## The biaxial strain in the (001) plane at which GaP (zinc blende) reaches a target mean nearest-neighbour distance

We look for the biaxial strain in the (001) plane at which the mean nearest-neighbour distance of GaP (zinc blende) reaches 2.362 Å within 0.002 Å, and answer this with PBE+D3 calculations in CP2K 2026.2. Calculations are possible at -1.5, 0, +1.5 and +3 % and at no intermediate or further settings.

At +3 %, the first run yields 2.403 Å. The current result is too high. It is known that stretching a crystal usually moves its atoms apart. The search accordingly steps to +1.5 %, where the value becomes 2.389 Å. A linear estimate from the last two runs places the target near -1.4 %. We run at -1.5 %, the closest setting available, and obtain 2.362 Å. The value falls within the tolerance, and the search concludes here.